Search among crystals that contain vanadium for a given density

One candidate at a time, PBE calculations in the unnamed code are used to find which of 8 crystals that contain vanadium reaches a density of 13.54 g/cm³, to within 0.20 g/cm³.

For every candidate the mean atomic mass is known beforehand. It is given below.

```
candidate         mean atomic mass (u)
V2W5N7 (Amm2)                    79.94
VB2 (P6/mmm)                     24.19
VO2 (I4/mmm)                     27.65
HfVSi4 (Amm2)                    56.96
VInO3 (R32)                      42.75
HfTi2VSi4 (Pmm2)                 54.69
TiTaV2C4 (P2/c)                  47.34
NbVO4 (Pmma)                     34.64
```

For crystals that contain vanadium, a higher mean atomic mass has mostly been found together with a higher density in earlier results. The next candidate was selected on this basis.

First run, VInO3: density 6.08 g/cm³. Below target, hence a candidate with a higher mean atomic mass: V2W5N7 (mean atomic mass 79.94 u) gives 13.42 g/cm³. The crystal sought is therefore this one. No further candidates were examined.